### How the biaxial strain in the (100) plane changes the volume per atom of Nb2WMoO8 (C2/m)

Here is our question. At which biaxial strain in the (100) plane does the volume per atom of Nb2WMoO8 (C2/m) reach 11.77 Å³, within 0.01 Å³? We answer it with PBE calculations in the unnamed plane-wave code. Keep in mind that only a few settings are available. They are 0, +0.8, +1.6 and +2.4 %.

The first run is at 0 %. It gives 11.63 Å³. The current value is too low. Here the physics helps, since stretching a crystal usually gives it more volume. The next setting is therefore +0.8 %. It gives 11.70 Å³. The last two runs define a straight line. That line hits the target near +1.60 %. We run at +1.6 %, the nearest setting, and obtain 11.77 Å³. This value lies within the tolerance. The search ends after three runs.